Selection by refractive index among crystals that contain nitrogen

The search concerns which of 9 crystals that contain nitrogen has a refractive index of 3.020 to within 0.020. Candidates are evaluated one by one using PBEsol in VASP.

Below, the candidates are given with the band gap known from earlier calculations.

```
candidate	band gap (eV)
Sc2Ga2InN5 (C2/m)	1.87
AlGa2B3N6 (P31m)	3.68
Ag2AsPN4 (I-4)	1.12
MgCN2 (I-42d)	4.08
B2PN (I-42d)	2.20
Si2GeN4 (R3m)	2.52
Al2GaBN4 (Pm)	3.67
CuCSN (P6_3mc)	1.89
Zr3Si3N8 (R3)	2.42
```

Candidates are selected on the basis that, for crystals that contain nitrogen, earlier results mostly link a larger band gap with a lower refractive index.

The search begins with Zr3Si3N8, for which a refractive index of 2.683 is calculated. The result lies below the target, and the next candidate is therefore Sc2Ga2InN5, whose band gap is smaller at 1.87 eV. A value of 3.031 is obtained. This result is within the tolerance, so this crystal was identified as the one sought.